The biaxial strain in the (100) plane at which the volume per atom of Ca5Ga2As6 (Pbam) reaches 23.642 Å³, within 0.090 Å³, is sought. It is determined by calculations with PBEsol in GPAW. No settings other than -2.4, -1.2, 0, +1.2 and +2.4 % are available for runs.

The first run, at 0 %, gives 23.410 Å³. The current value being too low, the next setting is taken on the side indicated by the fact that stretching a crystal usually gives it more volume. At +2.4 %, 24.291 Å³ is found. The target lies between the results at 0 % and +2.4 %, so +1.2 % is tried next. It gives 23.845 Å³. No available setting gives a result within the tolerance. The target of 23.642 Å³ lies between the results for 0 % and +1.2 %, which are neighbouring settings, but neither result is close enough. The closest is obtained at +1.2 %, with 23.845 Å³. A straight line between the two results reaches the target at about +0.6 %.